### Selecting from crystals that contain silver by maximum zone-centre phonon frequency without LO shift

The task is to find, among 10 crystals that contain silver, one whose maximum zone-centre phonon frequency without LO shift is 411.59 cm⁻¹ within 9.00 cm⁻¹. Calculations use PBE in GPAW 26.7.0, one crystal at a time.

Known mean nearest-neighbour distance of the candidates, from earlier calculations, is listed below.

```
candidate	structure	mean nearest-neighbour distance (Å)
LaAgSeO	P3m1	2.482
CaAgAs	P-62m	2.849
AlAgSeS	I2_12_12_1	2.395
Cd2AgAu	Heusler	2.927
Cu2AgSn	Heusler	2.764
YAg2P2	I4/mmm	2.634
Ag3Pt	Cu3Au type	2.890
Li2AlAg	Heusler	2.723
AgBiS2	R-3m	2.812
GaAgSi	half-Heusler	2.652
```

Earlier results for crystals that contain silver show that those with a larger mean nearest-neighbour distance mostly have a lower maximum zone-centre phonon frequency without LO shift. This guides the choice here.

YAg2P2 is run first and yields 292.97 cm⁻¹.

Below the target. A smaller mean nearest-neighbour distance is tried with AlAgSeS (2.395 Å), which gives 406.44 cm⁻¹.

This is the crystal that was sought, and the search ends.